Which strain along [010] under uniaxial stress gives W2SeS3 (Cm) a density of 8.729 g/cm³, allowing 0.006 g/cm³? The answer comes from calculations with GFN1-xTB, run in tblite. Runs can only be done at -1.5, -1, -0.5 and 0 %. Nothing in between is available.

The search begins at 0 %, with a result of 8.683 g/cm³. We know that stretching a crystal usually lowers its density. With the value so far too low, the next setting to try is -0.5 %. It gives 8.712 g/cm³. The linear estimate from the last two runs puts the target near -0.79 %. We run at -1 %, the closest setting, and obtain 8.743 g/cm³. The search ends without a setting inside the tolerance. 8.729 g/cm³ falls between the results for -1 % and -0.5 %. Closest: -1 %, with 8.743 g/cm³. Interpolating linearly between the two gives roughly -0.77 %.

For reference, the runs are collected here in the order in which they were carried out.

```
strain (%)  density (g/cm³)
0                     8.683
-0.5                  8.712
-1                    8.743
```